Task: find the biaxial strain in the (0001) plane at which the in-plane stress of La4Y2O9 (R3) reached -2.608 GPa, within 0.300 GPa. Calculations were run with PBEsol in Quantum ESPRESSO. Settings available for the runs: -1, -0.5, +0.5 and +1 %. Nothing in between could be run.

Started at +1 %. Result: 2.419 GPa. So far the result was too high. It is known that more stretching needs more tensile stress. On that basis +0.5 % was chosen next. It gave 1.240 GPa.

The last two results, joined by a straight line, put the target near -1.13 %. The next run was at -1 %, the closest available, and gave -2.624 GPa. This result was close enough to the target of -2.608 GPa, within the tolerance, and the search was finished.